### Selecting one of the films that contain iron by surface energy

Using the chgnet package with CHGNet 0.3.0, the surface energy is calculated for candidates from 11 films that contain iron, one at a time, until one reaches 0.66 J/m² within 0.04 J/m².

The candidates and their mean nearest-neighbour distance, as obtained in earlier calculations, are tabulated below.

```
candidate       crystal structure    film  mean nearest-neighbour distance (Å)
MnFeCoNi(110)                P4mm   6.1 Å                                 2.40
FeNiB2(010)                  Amm2   5.7 Å                                 1.94
FeSbO4(110)                I4_1md   7.1 Å                                 1.97
FeRu(110)               CsCl type   6.3 Å                                 2.50
Fe3Sn(110)                  Fm-3m   6.3 Å                                 2.56
MnFe6(001)                   C2/m  11.3 Å                                 2.40
KFe2As2(101)               I4/mmm   3.6 Å                                 2.62
Fe3Co2(0001)                 R-3m  12.3 Å                                 2.39
Fe3Ni(111)             Cu3Au type   6.2 Å                                 2.52
BaFeCoAs2(100)              I-4m2   7.7 Å                                 2.53
FeSb2(001)                   Pnnm   4.7 Å                                 2.46
```

Previous results show a tendency, within films that contain iron, for a larger mean nearest-neighbour distance to go with a lower surface energy. This informs the order in which candidates are examined.

The first candidate is Fe3Ni(111), whose surface energy comes out at 1.12 J/m². Since the result is above the target, KFe2As2(101) is chosen next for its larger mean nearest-neighbour distance of 2.62 Å. Its result is 0.66 J/m². This is the crystal that was sought, and the search ends here.